The task is to find, among 13 crystals that contain tin, one whose density of states near the Fermi level is 0.195 states/eV per atom within 0.010 states/eV per atom. Calculations use PBE+SOC in GPAW 26.7.0, one crystal at a time. The geometries come from an earlier relaxation with PBE.

The candidates and their known mean atomic masses:

| candidate | structure | mean atomic mass (u) |
|---|---|---|
| Ni3Ag3Sn2 | P-4m2 | 92.1 |
| SiGe4Sn3 | Amm2 | 84.3 |
| CaCdSn2 | P4/mmm | 97.5 |
| Si3GeSn4 | Pm | 79.0 |
| Si2Ge2SnC | Cm | 55.4 |
| Cu3Sn | Pmmn | 77.3 |
| CuSn | NiAs type | 91.1 |
| Mg2Sn | antifluorite | 55.8 |
| Pt6SiGeSn | P-6 | 154.4 |
| InAgSn | P3m1 | 113.8 |
| ZrSnSe4 | P-4m2 | 87.6 |
| Pd6SiGeSn | P-6 | 95.3 |
| Sn5C3 | P-43m | 78.7 |

Guide for crystals that contain tin, from earlier results: a higher mean atomic mass mostly comes with a higher density of states near the Fermi level. Calculated first, Si3GeSn4 has a density of states near the Fermi level of 0.075 states/eV per atom. To bring the value up, CaCdSn2 follows, whose mean atomic mass of 97.5 u is higher. Result: 0.416 states/eV per atom. Joining the last two results by a straight line points to a mean atomic mass of about 85.5 u. Among the rest, SiGe4Sn3, at 84.3 u, is closest. Its result is 0.089 states/eV per atom. A linear estimate gives a mean atomic mass of about 88.6 u. The closest remaining candidate is ZrSnSe4, at 87.6 u, with 0.202 states/eV per atom. The match to 0.195 states/eV per atom identifies this crystal as the one sought. Four runs were made in all.